For Pr2CuO4 (I4/mmm), the mean nearest-neighbour distance is to reach 2.164 Å, within 0.002 Å. The pressure needed for this is found with PBE calculations in VASP. The calculations cover only the settings 0, 2.5, 5, 7.5 and 10 GPa.

The first setting is 0 GPa. It gives 2.189 Å. The next run uses 5 GPa and gives 2.170 Å. This choice follows from the last result, which was too high, and from the fact that pressure usually brings the atoms closer together. A straight line through the last two points crosses the target at about 6.6 GPa. The run at 7.5 GPa, the nearest setting, gives 2.161 Å. Between 5 GPa and 7.5 GPa there is no further setting. The target of 2.164 Å falls between their results, but neither lies within the tolerance. So the search stops here. The closer one is 7.5 GPa, giving 2.161 Å. A linear estimate places the target at about 6.7 GPa.